We look for the biaxial strain in the (11-20) plane at which Se (P3_221) has a volume per atom of 24.7 Å³, within 0.1 Å³, and run PBE+D3(BJ) calculations in VASP 6.6.1 to find it. We pick the answer from 0, +1.2, +2.4 and +3.6 %, because those are the only settings we can run.

Starting at +2.4 %, we obtain 25.0 Å³.

The current value is too high. Physics tells us that stretching a crystal usually gives it more volume. On that basis we pick 0 % next and get 24.4 Å³.

A straight line through the last two runs reaches the target at about +1.2 %. The nearest available setting is +1.2 %, which gives 24.7 Å³.

With this result inside the tolerance, the search is complete.